On the pressure needed for a given volume per atom in TaVSe5 (I4mm)

To find the pressure that brings the volume per atom of TaVSe5 (I4mm) to 35.82 Å³ within 0.08 Å³, runs with PBEsol in VASP are made at several settings. Runs could be performed at 0, 0.5, 1, 1.5 and 2 GPa and at no other settings.

At 0 GPa, the first run yields 36.19 Å³. The value so far was too high. Since pressure lowers the volume per atom, the next run moved to 0.5 GPa, which gave 35.79 Å³.

The result falls within the tolerance, which concluded the search. By interpolation, the value would be exactly 35.82 Å³ at about 0.462 GPa.